Using HSE06 in VASP, I calculate the ionisation energy of 8 films with (110) faces that contain selenium one at a time until one gives 5.66 eV within 0.04 eV. Before these calculations, the structures were relaxed with r2SCAN. Earlier calculations provide the band gap for each candidate, as follows.

```
candidate          crystal structure    film  band gap (eV)
HgSe(110)                zinc blende   4.3 Å          1.881
InAgSe2(110)                   I-42d   4.3 Å          2.819
TlCuSe2(110)                   I-42d   6.2 Å          0.838
GaCuSe2(110)                   I-42d   7.9 Å          2.192
ZnCu2GeSe2S2(110)             Pmn2_1  10.0 Å          2.112
SnSe(110)                  rock salt  12.6 Å          0.994
PbSe(110)                  rock salt  11.0 Å          0.594
InCuSe2(110)                   I-42d   8.2 Å          1.586
```

For films with (110) faces that contain selenium, a larger band gap has mostly gone with a higher ionisation energy in earlier results, and this guided my choice.

The first candidate is GaCuSe2(110), with an ionisation energy of 5.85 eV. The result is too high. I move to a smaller band gap and try HgSe(110) (1.881 eV), which gives 5.85 eV. To bring the value down, I pick InCuSe2(110), with a smaller band gap (1.586 eV), and get 5.69 eV. It matches the target of 5.66 eV, so the search ends with this crystal.